# Screening crystals that contain tantalum for a chosen formation energy

The task is to find, among 9 crystals that contain tantalum, a crystal with a formation energy of -0.865 eV/atom, give or take 0.020 eV/atom. We compute the candidates one by one with PBE+D3(BJ) in GPAW.

For all candidates, the mean atomic mass is known in advance:

| candidate | structure | mean atomic mass (u) |
|---|---|---|
| TaMo2SnSe8 | P-6m2 | 93.61 |
| TaWSe2S2 | P-3m1 | 97.81 |
| YTaBr8 | P2 | 90.91 |
| TaW2MoS8 | Pmm2 | 75.09 |
| TaSeS | P2_1/m | 97.33 |
| TaPtS4 | P2/m | 84.05 |
| TaPtSe2S2 | C2/m | 99.68 |
| Ta2PdSe2S4 | Cm | 83.83 |
| TaNbPt2Se7S | Pm | 104.07 |

Among crystals that contain tantalum, mean atomic mass and formation energy mostly rise together: a higher mean atomic mass tends to mean a higher formation energy. This guides our choice.

1. First candidate: TaMo2SnSe8, with -0.505 eV/atom.
2. This is too high, so we pick a crystal with a lower mean atomic mass: Ta2PdSe2S4, at 83.83 u. It gives -0.861 eV/atom.

The target is met by Ta2PdSe2S4, at -0.861 eV/atom, after two runs.